Density of Pt (fcc) as a function of share of Pt replaced by Pd

Target: a density of 14.4 g/cm³ for Pt (fcc), within 0.2 g/cm³. Setting: share of Pt replaced by Pd. Method: PET-OMat-S in UPET. For this, the options are 0, 37.5, 62.5, 75 and 100 %, with nothing outside that list.

First up is 37.5 %, giving 17.4 g/cm³.

Since the result is above the target and one run cannot show the way, the next run is at 75 %. It comes out at 13.9 g/cm³.

The results at 37.5 % and 75 % bracket the target. A run at 62.5 %, between them, gives 15.1 g/cm³.

The target of 14.4 g/cm³ lies between what 62.5 % and 75 % give, and those two are neighbours, so no setting remains to try. Neither result is within tolerance. The best available is 75 % with 13.9 g/cm³, and linear interpolation suggests about 70 %.